Among 12 crystals of space group P-4m2 that contain sulfur, one with a Debye temperature of 193.46 K (tolerance 8.00 K) is sought. Each candidate is calculated in turn with PBE in VASP 6.6.1.

Volume per atom for each candidate, from earlier calculations:

| candidate | volume per atom (Å³) |
|---|---|
| Mg2SeS | 24.90 |
| ZnHgTeS | 28.01 |
| Cd2SeS | 27.90 |
| NaLi2AgS2 | 18.88 |
| Zn4TeSeS2 | 23.20 |
| Zn2SO | 15.93 |
| Mg4Te3S | 31.15 |
| Cd2TeS | 30.89 |
| CdZnS2 | 22.98 |
| ZnBeS2 | 17.19 |
| Zn2SeS | 21.84 |
| CdHgTeS | 31.33 |

In earlier results for crystals of space group P-4m2 that contain sulfur, volumes per atom and Debye temperatures mostly move in opposite directions, a larger volume per atom going with a lower Debye temperature. This guides the choice.

First: Zn4TeSeS2, giving 282.75 K.

The result is too high. Cd2SeS, with the larger volume per atom of 27.90 Å³, follows and gives 197.61 K.

So this crystal is the one sought.